Task: determine the strain along [0001] under uniaxial stress for which the band gap of MgScGaO4 (R3m) equals 3.214 eV to within 0.009 eV, using LDA calculations in CP2K. The available settings are 0, +1.5, +3 and +4.5 %. Runs cannot be performed anywhere else.

We start at 0 % and obtain 3.250 eV. The first run, at the outermost setting, gave a value that is too high. With that, the search can only move in one direction. Next comes +3 %, with a result of 3.157 eV. A straight line through the two latest results meets the target near +1.2 %, so the next run is at +1.5 %: 3.210 eV. That lies within the tolerance, and the search is complete after three runs.